### Adjusting the shear strain between [11-20] and [0001] to set the mean nearest-neighbour distance of Mg2SiGeO6 (R3)

The question here is at which shear strain between [11-20] and [0001] the mean nearest-neighbour distance of Mg2SiGeO6 (R3) reaches 1.8658 Å, within 0.0005 Å. We answer it with PBE calculations in VASP. Only the settings 0, +1.5, +3 and +4.5 % can be computed, and the search is restricted to these values.

The search begins at 0 %, with a result of 1.8672 Å. Because the first run already sat at the end of the range and came out too high, every remaining setting lies on one side of it. We therefore continued with +1.5 % and obtained 1.8646 Å. Between the neighbouring settings 0 % and +1.5 % the result crosses the target of 1.8658 Å, but neither run is within the tolerance. We therefore report the closer one, +1.5 %, with 1.8646 Å. A straight line through the two results suggests the target lies at about +0.8 %.